## Progress on screening crystals of three elements by density

The task is to pick out, from 12 crystals of three elements, one with a density of 7.868 g/cm³ within 0.100 g/cm³. The candidates are calculated singly with MACE-MPA-0 in MACE. Here is the mean atomic mass of each candidate, which we already know:

| candidate | structure | mean atomic mass (u) |
|---|---|---|
| Sn3SeS2 | Immm | 83 |
| AlCuIr | Pmmm | 94 |
| CuSiSb2 | P4/mmm | 84 |
| YGaN2 | R-3m | 47 |
| IrMoSi | half-Heusler | 105 |
| HfTi4N5 | I4/m | 44 |
| TiNbN2 | P321 | 42 |
| W3SeO12 | Pmmm | 51 |
| LiAg7O4 | R-3m | 69 |
| Ru2SiGe | P2_1 | 76 |
| ScPtSb | half-Heusler | 121 |
| Al2In3N5 | Imm2 | 47 |

In earlier results for crystals of three elements, those with a higher mean atomic mass have tended to show a higher density, and we use that to choose the next candidate.

Starting with CuSiSb2, we get a density of 6.785 g/cm³. That is too low, so we moved to a crystal with a higher mean atomic mass: IrMoSi, at 105 u. It gives 10.418 g/cm³. The straight line through the last two results reaches the target at a mean atomic mass of about 90 u, so AlCuIr, with 94 u, is next. It comes out at 9.489 g/cm³. After three runs, we have not found the crystal we were looking for. The results and the search rule point to a mean atomic mass between 84 u and 94 u, aiming at 7.868 g/cm³, yet no candidate left to try has a value there. Of everything computed, CuSiSb2 came closest with 6.785 g/cm³.